The task is to find, among 11 crystals with the half-Heusler structure, a crystal with a longitudinal speed of sound of 3.256 km/s, give or take 0.100 km/s. Calculations with MACE-MPA-0, carried out in MACE, are made for one candidate after another. Earlier calculations give the mean nearest-neighbour distance of each candidate, and these values are listed in the table below.

| candidate | mean nearest-neighbour distance (Å) |
|---|---|
| NiPtSi | 2.396 |
| CoNiSi | 2.335 |
| ZrCoAs | 2.529 |
| YPtBi | 2.917 |
| ScPdSb | 2.757 |
| LuAuSn | 2.875 |
| TiIrAs | 2.583 |
| ScNiP | 2.446 |
| ScRhSe | 2.647 |
| ZrCoP | 2.464 |
| CaLiBi | 3.113 |

The choice of candidates is guided by what earlier results show for crystals with the half-Heusler structure, namely that those with a larger mean nearest-neighbour distance mostly have a lower longitudinal speed of sound. Our first calculation is for TiIrAs, and it returns a longitudinal speed of sound of 5.059 km/s. Because the last value is too high, the next candidate should have a larger mean nearest-neighbour distance. YPtBi, at 2.917 Å, is chosen and yields 3.518 km/s. That result is too high, so a crystal with a larger mean nearest-neighbour distance comes next: CaLiBi, whose mean nearest-neighbour distance is 3.113 Å. It gives 3.246 km/s. Because this result meets the target of 3.256 km/s within the tolerance, this crystal is the one the search was after.